## Finding the biaxial strain in the (0001) plane that gives GeBi3SbTe7 (P3m1) a chosen density

At which biaxial strain in the (0001) plane does the density of GeBi3SbTe7 (P3m1) reach 7.44 g/cm³, within 0.02 g/cm³? We answer this with rev-vdW-DF2 calculations in Quantum ESPRESSO. We can run the calculation only at -3, -1.5, 0, +1.5 and +3 %.

A first calculation at 0 % returns 7.23 g/cm³. So far the value is too low. Given that stretching a crystal usually lowers its density, the search turns to -1.5 %, where the calculation yields 7.32 g/cm³. The last two runs, joined by a straight line, point to roughly -3.5 %. We choose -3 %, the nearest available setting, and find 7.43 g/cm³. This lies within the tolerance, and the search ends after three runs.